# Searching sheets that contain selenium for a chosen energy above the bulk

Among 16 sheets that contain selenium, we want one with an energy above the bulk of 0.480 J/m², give or take 0.005 J/m². The calculations use optB88-vdW in CP2K and treat one candidate per run.

The following table gives the layer spacing for each candidate, as obtained in earlier calculations.

| candidate | form | layer spacing (Å) |
|---|---|---|
| W2Se3S | 2 layers | 6.56 |
| HfSe2 | 2 layers | 6.25 |
| WSe2 | 3 layers | 6.68 |
| Hf3Se5S | 2 layers | 6.21 |
| ZrHfSe2S2 | 2 layers | 6.06 |
| W2SeS3 | 2 layers | 6.35 |
| Mo2SeS3 | 2 layers | 6.26 |
| Ge2SeS | 2 layers | 5.50 |
| HfWSe4 | 2 layers | 6.56 |
| PtSeS | 3 layers | 5.31 |
| TiSe2 | 2 layers | 6.17 |
| BiSbTeSe2 | 3 layers | 9.90 |
| TaPtTe2Se2 | 2 layers | 6.60 |
| HfPtSe2S2 | 2 layers | 6.00 |
| ZrHfTe2Se2 | 2 layers | 6.65 |
| BiSbTe2Se | 2 layers | 10.30 |

Earlier results for sheets that contain selenium show that those with a larger layer spacing mostly have a lower energy above the bulk. This guides which candidate to try next. Our first calculation, for HfWSe4, gives an energy above the bulk of 0.417 J/m². The result is below the target. We move to a crystal with a smaller layer spacing, PtSeS at 5.31 Å, and obtain 0.497 J/m². Fitting a straight line to the last two results places the target at a layer spacing of about 5.58 Å. Ge2SeS, at 5.50 Å, is the closest of those left, and its result is 0.531 J/m². With Ge2SeS, the value moved away from the target instead of toward it. The layer spacing alone does not decide the outcome, and we continue. Since the value is too high, we pick W2SeS3, whose layer spacing is larger at 6.35 Å. The calculation gives 0.482 J/m². Its result is within the tolerance, so the search stops here with this crystal as the answer.